Which of 11 crystals of space group Aem2 has a formation energy of −0.185 eV/atom, within 0.030 eV/atom? I calculate the formation energy candidate by candidate with PBEsol in the unnamed code. The table below lists the volume per atom of each candidate, taken from earlier calculations.

```
candidate    volume per atom (Å³)
CdCu2SiSe4                  22.25
CsErSe3S                    27.25
CdCu2SiTe4                  27.50
CdCu2SnTe4                  29.56
Al2GaInN4                   11.80
Hf3TaSiC                    15.66
ZnAu2SnSe4                  25.64
CdCu2SiS4                   18.95
GaFe2AgTe4                  27.55
AlGa3SbAsP2                 22.70
VMoSi2Ge2                   13.73
```

In earlier results for crystals of space group Aem2, the ones with a larger volume per atom have mostly shown a higher formation energy. This guides which candidate I try next.

1. I begin with GaFe2AgTe4 and obtain a formation energy of 0.108 eV/atom.
2. Too high. The next candidate has a smaller volume per atom: AlGa3SbAsP2 (22.70 Å³). The result is −0.318 eV/atom.
3. Drawing a straight line through the last two results gives a volume per atom of about 24.21 Å³ for the target. Of those left, ZnAu2SnSe4 is closest, at 25.64 Å³. The result is −0.164 eV/atom.

The result is close enough to −0.185 eV/atom, so this crystal is my answer.